## Which of the crystals of space group R3m has the desired longitudinal speed of sound

The target is a longitudinal speed of sound of 3.725 km/s, with a tolerance of 0.200 km/s, and the candidates are 11 crystals of space group R3m. Their longitudinal speed of sound is calculated one by one with PET-OMat-S in UPET.

Earlier calculations provide the mean nearest-neighbour distance of each candidate, and the table below summarises them.

```
candidate    mean nearest-neighbour distance (Å)
Sc4AlIn2N7                                  2.24
Mg2TeSe                                     2.65
Al2GaIn2N5                                  1.97
TiVWC2                                      2.10
Si2Ge2Sn                                    2.47
Al3Ga4Sb7                                   2.69
V2NiPdSi2                                   2.39
Al3In2Bi5                                   2.83
GeTe                                        2.84
NaSbSeS                                     2.86
Al6GaSb2As5                                 2.51
```

Earlier results for crystals of space group R3m indicate that a larger mean nearest-neighbour distance mostly goes together with a lower longitudinal speed of sound. The choice of candidates was based on this. The search begins with Al6GaSb2As5, for which the calculation gives 5.156 km/s. Since the result lies above the target, the next candidate should have a larger mean nearest-neighbour distance. This is Al3In2Bi5, with 2.83 Å, and its calculation gives 2.997 km/s. By a linear estimate from the last two runs, the target lies at a mean nearest-neighbour distance of about 2.72 Å. The calculation for the nearest remaining candidate, Al3Ga4Sb7 with 2.69 Å, gives 4.230 km/s. Within the three runs that were made, no crystal reached the target. The remaining window for the mean nearest-neighbour distance, bounded by 2.69 Å below and 2.83 Å above, follows from the results and from the rule that directed the search, and none of the untried candidates lies inside it. The nearest value obtained was that of Al3Ga4Sb7, 4.230 km/s.